The question here is which pressure brings the lattice parameter a of CaAl2 (cubic Laves) to 7.9139 Å within 0.0040 Å. It is answered with PBEsol calculations in Quantum ESPRESSO 7.5. At settings other than 0, 0.5, 1 and 2 GPa, no runs could be done.

The search begins at 0 GPa, and the result there is 7.9357 Å.

Up to this point the value was too high. It is known that pressure usually shortens the lattice parameters, so the search moved to 1 GPa and obtained 7.8931 Å.

A straight line through the last two runs reaches the target at about 0.51 GPa. The nearest available setting is 0.5 GPa, which gives 7.9140 Å.

The result lies close enough to 7.9139 Å to count as a match, and the search stopped here.